## A search among crystals that contain selenium for a given effective hole mass

The goal is an effective hole mass of 0.302 mₑ, within 0.030 mₑ. We test 11 crystals that contain selenium one by one, using r2SCAN+rVV10 in VASP 6.6.1. Before these calculations, all structures had been relaxed with PBE+D3(BJ). Earlier calculations give the minimum direct gap of each candidate:

```
candidate          minimum direct gap (eV)
Mo2TeSeS2 (Pm)                        1.19
Ga8TeSe7 (P3m1)                       0.93
HfSe2 (CdI2 type)                     1.67
ScBiTeSe2 (R3m)                       1.27
MoSeS (P6_3mc)                        1.70
W3MoSe8 (Imm2)                        1.33
Mo2Se3S (P-3m1)                       1.54
GaIn3TeSe3 (P3m1)                     0.63
BiSb3Te2Se4 (Pm)                      0.44
Hf2SeS3 (Cm)                          1.01
Bi4TeSe4O (Cm)                        0.40
```

For crystals that contain selenium, minimum direct gap and effective hole mass mostly rise together in earlier results. A larger minimum direct gap therefore suggests a larger effective hole mass.

The search begins with W3MoSe8, which gives 0.812 mₑ. Too high, so a crystal with a smaller minimum direct gap is tried: GaIn3TeSe3, at 0.63 eV, which gives 0.169 mₑ. Since this is too low, a crystal with a larger minimum direct gap is taken next: Hf2SeS3, with a minimum direct gap of 1.01 eV, which gives 0.407 mₑ. The last two results suggest, by a linear estimate, a minimum direct gap of about 0.84 eV. Ga8TeSe7 is closest among those left, at 0.93 eV. It yields 0.286 mₑ. It meets the target within the tolerance. The search ends after four runs.